# Matching a target net spin moment per atom within crystals of space group C2/m

Using r2SCAN in VASP, candidates among 11 crystals of space group C2/m are calculated one by one until one has a net spin moment per atom within 0.04 μB of 0.56 μB.

From earlier calculations, the candidates have the volumes per atom shown in the table.

| candidate | volume per atom (Å³) |
|---|---|
| FeCo2Se4 | 17.2 |
| NaCrO2 | 10.1 |
| Ca2LaRuO6 | 13.9 |
| CrCo2Se4 | 17.6 |
| FeH4Cl2O2 | 12.3 |
| Zr2HfVN4 | 11.3 |
| Ba2LaRuO6 | 15.7 |
| LiCrO2 | 8.7 |
| CaFeClO2 | 16.4 |
| MnH4Br2O2 | 14.7 |
| Mn3CrCo4Ge4 | 12.7 |

Among crystals of space group C2/m, a larger volume per atom has mostly gone with a larger net spin moment per atom in earlier results, so the search uses this as a guide. For Ba2LaRuO6, the first candidate, the calculation gives 0.30 μB. Below the target: a larger volume per atom is needed, and CrCo2Se4, at 17.6 Å³, gives 0.57 μB. The search therefore ends here, after two runs, with the crystal that reaches 0.56 μB.